**Candidates from crystals of space group P-6m2 with a required density**

We look for a crystal among 12 crystals of space group P-6m2 whose density is 5.44 g/cm³, to within 0.20 g/cm³. Each candidate is calculated in turn with PBEsol, using GPAW.

For all candidates, the mean atomic mass is known in advance. The values are as follows.

| candidate | mean atomic mass (u) |
|---|---|
| GaCu2Bi | 101.45 |
| TaNb4N5 | 62.26 |
| TiCo4Ge | 59.37 |
| Y4As2O3 | 61.50 |
| Ca3TiAs2C | 47.14 |
| Ti2CN | 30.44 |
| ZrW4C5 | 88.66 |
| Sc2PdSnO6 | 41.10 |
| Co4GeSn | 71.18 |
| La2AlAs3 | 88.26 |
| Be4CuAs3 | 40.55 |
| ZrMo3N4 | 54.39 |

In earlier results for crystals of space group P-6m2, crystals with a higher mean atomic mass were mostly found to have a higher density. This is taken into account when selecting the next candidate.

The first candidate is Co4GeSn, and its density comes out as 9.64 g/cm³. That is above the target, so we choose Be4CuAs3, whose mean atomic mass of 40.55 u is lower. It gives 4.67 g/cm³. Following a straight line through the last two results, the target should lie near a mean atomic mass of 45.30 u. The closest remaining candidate, Ca3TiAs2C at 47.14 u, gives 3.50 g/cm³. Against expectation, the result for Ca3TiAs2C is further off. The mean atomic mass is only a rough guide, and the search proceeds. To bring the value up, we go to a higher mean atomic mass. The candidate Y4As2O3, at 61.50 u, gives 5.53 g/cm³. The search is complete after four runs, with this crystal as the result.